Finding the biaxial strain in its plane that gives Al2GaIn3Se6 (single layer) a chosen band gap

Here the band gap of Al2GaIn3Se6 (single layer) should come out at 1.62 eV, within 0.02 eV. The unknown is the biaxial strain in its plane. We search for it with PBEsol+D3(BJ) runs in GPAW. The geometries come from an earlier relaxation with PBEsol. Bear in mind that the runs are limited to 0, +0.75, +1.5 and +2.25 %.

The first run is at 0 %. It gives 1.81 eV. The first setting was the outermost one available. Its value was too high. So the remaining choices all lie on one side. We try +0.75 % next and obtain 1.76 eV. Fit a straight line to the last two points. It meets the target at about +2.85 %. So the next run is at +2.25 %, the nearest setting, and gives 1.48 eV. On a straight line through the last two results, the target lies at about +1.50 %. At +1.5 %, the nearest available setting, we get 1.62 eV. This meets the target of 1.62 eV. We stop here.